## Volume per atom of CdO (rock salt) and the biaxial strain in the (001) plane required for a given value

At what biaxial strain in the (001) plane does the volume per atom of CdO (rock salt) reach 12.93 Å³, within 0.02 Å³? Calculations with HSE06 in the unnamed plane-wave code are used to answer this. Runs can be performed only at -1.6, -0.8, 0, +0.8 and +1.6 %.

The search begins at 0 %, which gives 13.03 Å³. It is known that stretching a crystal usually gives it more volume. With the current value too high, the appropriate next setting is therefore -1.6 %, giving 12.84 Å³. A linear estimate from the last two results places the target near -0.84 %. The closest setting that can be used is -0.8 %, which yields 12.93 Å³. That result lies within the tolerance, and the search is complete.